The question is which of 12 crystals that contain tellurium has a density of 7.420 g/cm³, to within 0.100 g/cm³. We answer it with PBEsol calculations in VASP 6.6.1, one candidate at a time.

Each candidate's mean atomic mass, known in advance, appears in the table below.

```
candidate           mean atomic mass (u)
MgCu2SnTe4 (I-4)                      98
Bi2Sb2Te3S3 (Cm)                     114
PbTe2O6 (P2_1/c)                      62
KNaHgTe2 (P-4m2)                     104
Au2SnTe3 (Imm2)                      149
ZnHg2Te3 (P3m1)                      142
Ge2SnTe3 (P4/mmm)                    108
Ag3AuHg4Te4I4 (Pm)                   146
KAuTe (P6_3/mmc)                     121
GdLuTe2 (R-3m)                       147
BaSnTeS (Pmm2)                       104
Zn4CdTe5 (Cm)                        101
```

In earlier results for crystals that contain tellurium, the density is mostly higher where the mean atomic mass is higher. This guides which candidate we examine next.

The search begins with KNaHgTe2, which yields 4.723 g/cm³. Being below the target, this points to a crystal with a higher mean atomic mass, and GdLuTe2, at 147 u, yields 8.812 g/cm³. The last two results place the target at a mean atomic mass of about 132 u on a straight line. Nearest among the remaining crystals is ZnHg2Te3 (142 u), which gave 7.269 g/cm³. To bring the value up, we select Ag3AuHg4Te4I4, whose mean atomic mass of 146 u is higher, and obtain 7.411 g/cm³. This crystal is the one sought, and the search ends.